The question was at which pressure the lattice parameter c of ZrRuBi (P-62m) reached 4.293 Å, within 0.004 Å. It was answered with PET-OMat-S calculations in UPET 0.3.1. Runs were available for 0, 2, 4, 6 and 8 GPa, and only for these.

The search began at 8 GPa, which gave 4.276 Å. It is known that pressure usually shortens the lattice parameters. With the value too low, 6 GPa was chosen next and gave 4.293 Å. The search ended here, since the result was within the tolerance.